For Fe (bcc), the Fermi velocity is to be brought to 4.153 ×10⁵ m/s, within 0.004 ×10⁵ m/s, by varying the strain along [001] under uniaxial stress. Calculations with PBE in FLEUR supply the values. All structures had been relaxed with PBEsol before these calculations. The accessible settings are limited to -2.4, -1.2, 0, +1.2 and +2.4 %.

Starting at 0 %, the calculation returns 4.221 ×10⁵ m/s.

The result lies above the target. To learn which way to move, a second run is made at -1.2 %. It gives 4.235 ×10⁵ m/s.

The change was in the wrong direction. A run at +1.2 %, on the other side, gives 4.190 ×10⁵ m/s.

A straight line through the last two runs reaches the target at about +3.2 %. The nearest available setting is +2.4 %, which gives 4.152 ×10⁵ m/s.

The search ends here, after four runs. The result is within the tolerance.

Below, the same runs appear in tabular form, earliest first.

| strain (%) | mean Fermi velocity (×10⁵ m/s) |
|---|---|
| 0 | 4.221 |
| -1.2 | 4.235 |
| 1.2 | 4.190 |
| 2.4 | 4.152 |